### Reaching a target lattice parameter b in Ga3InO6 (Cm) by adjusting the pressure

We want to find the pressure at which Ga3InO6 (Cm) has a lattice parameter b of 3.1468 Å, give or take 0.0020 Å. To find it, we run PBE calculations in Quantum ESPRESSO 7.5. The available settings are limited to 0, 2.5, 5 and 7.5 GPa.

The first calculation is done at 0 GPa. It comes out at 3.1728 Å. Our current value is too high, and pressure usually shortens the lattice parameters. The search therefore moves to 5 GPa, which gives 3.1465 Å. This is close enough to the target, and no further runs are needed. If we interpolate between the runs, the value would be exactly 3.1468 Å at roughly 4.94 GPa.